# Finding a target elastic constant C11 among crystals that contain tin

We search among 9 crystals that contain tin for one with an elastic constant C11 of 162.6 GPa within 8.0 GPa, computing one candidate after the other with SevenNet-0 in SevenNet 0.13.0. Earlier calculations give the formation energy of each candidate, as the following table lists.

```
candidate            formation energy (eV/atom)
Ni2CuAg3Sn2 (P-4m2)                        0.01
Si5Sn3 (R3m)                               0.15
Sr2NbSnO6 (P4/mmm)                        -2.50
Cs2SnPbF6 (P4/mmm)                        -2.48
MnRuSn4 (I422)                            -0.12
SnPbSO2 (P4/mmm)                          -0.86
Hf2SiSnO8 (I-4m2)                         -2.78
In2Au3SnBi3 (P3m1)                        -0.13
TiCo2Sn (Heusler)                         -0.40
```

For crystals that contain tin, earlier results link a higher formation energy mostly to a lower elastic constant C11. We pick candidates with this in mind.

First we compute In2Au3SnBi3 and find an elastic constant C11 of 62.9 GPa.

We need a lower formation energy and take SnPbSO2, with -0.86 eV/atom. It returns 202.8 GPa.

A straight line through the last two results places the target at a formation energy of about -0.65 eV/atom. Among the remaining candidates, TiCo2Sn comes nearest, with -0.40 eV/atom, and gives 165.6 GPa.

With this the target 162.6 GPa is reached, and this crystal is our answer. The search uses three runs.